The goal was to find, among 9 crystals of space group Amm2, a crystal with a band gap of 2.898 eV, give or take 0.090 eV. Candidates were calculated one by one with AM05 in SIESTA. Each candidate's mean atomic mass was already available and is listed below.

```
candidate  mean atomic mass (u)
ZrHfTi2O8                  41.1
TaNbN2                     75.5
ZrTiVSi3                   45.7
BaSrTi2O6                  41.7
ZrHf3N2                   109.1
In4AsP3                    78.4
NbPb2BiO6                  81.2
SrTiO3                     36.7
ZrTi3O8                    30.2
```

Previous calculations on crystals of space group Amm2 had shown a tendency for the band gap to be smaller when the mean atomic mass was higher. That tendency guided which candidate came next.

The calculation for NbPb2BiO6, the first candidate, gave 1.688 eV. The value was too low, pointing to a lower mean atomic mass. The next candidate, ZrTiVSi3 with 45.7 u, gave 0.000 eV. ZrTiVSi3 went against the rule of thumb and moved the result away from the target. Other factors besides the mean atomic mass were at work, and the search continued. Since the value was below the target, ZrTi3O8 was tried next, with a lower mean atomic mass of 30.2 u. The result was 2.910 eV. This crystal met the target, and the search ended there.